The task is to find a bulk modulus of 186 GPa, within 5 GPa, among 9 crystals that contain aluminium. Candidates are calculated one at a time using PBE in the unnamed plane-wave code. Known values of the formation energy, from earlier calculations, are as follows:

| candidate | formation energy (eV/atom) |
|---|---|
| Al2FeCo (Heusler) | −0.4632 |
| Sc4AlGaN6 (C2) | −1.3861 |
| TiAl (P4/mmm) | −0.4085 |
| GaAlN2 (Cm) | −0.9051 |
| Sc4AlGaN6 (C2/m) | −1.4125 |
| ScAl2GaO6 (R3) | −2.7712 |
| BeAl2O4 (P2_1/m) | −2.8810 |
| Zn2Al5 (C2/m) | 0.0173 |
| AlIn2SbAs2 (Imm2) | −0.2245 |

Among crystals that contain aluminium, a higher formation energy has mostly gone with a lower bulk modulus in earlier results, and the search uses this as a guide.

The first candidate is Al2FeCo, and its bulk modulus comes out as 180 GPa. The result falls short of the target. We move to a lower formation energy and take GaAlN2 (−0.9051 eV/atom), which yields 183 GPa. This crystal falls within the tolerance and is therefore the match. The search took two runs.